At which biaxial strain in the (001) plane does the band gap of V2MoO8 (Cmm2) come to 2.32 eV, within 0.02 eV? Calculations with HSE06, performed in Quantum ESPRESSO, are used to answer this. Structural relaxation was carried out in advance with r2SCAN, not with the method used for the values reported here. Calculations are available only at the following settings: -2, -1, 0, +1 and +2 %.

An initial run is made at 0 % and gives 2.19 eV.

The value is too low, and one run alone does not indicate the direction of change. A second run at +2 % gives 1.98 eV.

A linear estimate from the last two runs places the target near −1.2 %. The run is therefore made at −1 %, the closest available setting, and gives 2.32 eV.

This satisfies the tolerance, and the search is concluded.